To find the thickness of a film with (11-20) faces that gives AlTlAsP (P3m1) an ionisation energy of 5.29 eV within 0.02 eV, I ran a series of optB86b-vdW calculations with VASP. Before these calculations, I relaxed the crystal structures with PBEsol. Only a fixed set of settings could be run, namely 4.1, 6.2, 8.2 and 10.3 Å.

The starting point was 4.1 Å, where the value came out as 5.59 eV. At the extreme setting used first, the result came out too high. This left settings on one side only, and the following run, at 8.2 Å, gave 5.28 eV. With this value inside the tolerance, I ended the search, having made two runs.